**Adjusting share of O replaced by N to reach a set maximum gap near the Fermi level for ZnSiO3 (R3m)**

Calculations with G0W0@r2SCAN in VASP are used to find the share of O replaced by N at which the maximum gap near the Fermi level of ZnSiO3 (R3m) equals 2.623 eV to within 0.100 eV. Relaxation of the structures had been done separately with HSE06. The available settings are limited to 0, 4.76, 8.33 and 16.67 %, and no runs are possible in between.

A first run at 4.76 % gives a value of 3.103 eV. Too high. With one point the trend is unknown, so 8.33 % is tried next, giving 2.674 eV. This agrees with the target within tolerance, which ends the search.